## Finding a crystal with a set density among crystals of space group F-43m

Which of 10 crystals of space group F-43m has a density of 9.16 g/cm³, within 0.20 g/cm³? To answer this, the density was calculated one candidate at a time using PBEsol in VASP 6.6.1.

Each candidate is listed below together with its mean atomic mass, which was known in advance.

```
candidate   mean atomic mass (u)
KBaNbSnO6                  48.40
Li4ZnCdCl8                 34.94
MnCoOsSi                   83.05
TiCu4Mo                    66.33
CeZrNi4                    77.69
CaY4CdSe8                  81.42
MgZrGaRu                   71.58
SrHfTiSnO6                 52.87
Cr4FeNiS8                  41.36
CaLaAgTeO6                 51.05
```

The choice of candidates was guided by earlier results for crystals of space group F-43m, which show that those with a higher mean atomic mass mostly have a higher density as well.

The first calculation was done for MnCoOsSi, and the result is 11.56 g/cm³. Since the result is too high, I chose a crystal with a lower mean atomic mass next, namely MgZrGaRu (71.58 u), and it gives 7.16 g/cm³. A straight line through the last two results puts the target at a mean atomic mass of about 76.79 u. Of the remaining candidates, CeZrNi4 comes closest with 77.69 u, and it gives 9.13 g/cm³. This meets the target of 9.16 g/cm³ within the tolerance, so the search ends with this crystal after three runs.